At which share of P replaced by As does the lattice parameter c of Ga3P2N (Cmc2_1) reach 5.877 Å, within 0.007 Å? LDA calculations in SIESTA answer this. Calculations are limited to the settings 0, 25, 50, 75 and 100 %.

The run at 25 % comes first and returns 5.917 Å.

Too high. With a single point the direction is unknown, so we try 0 %, which gives 5.881 Å. That meets the target 5.877 Å within the tolerance. Search complete after two runs.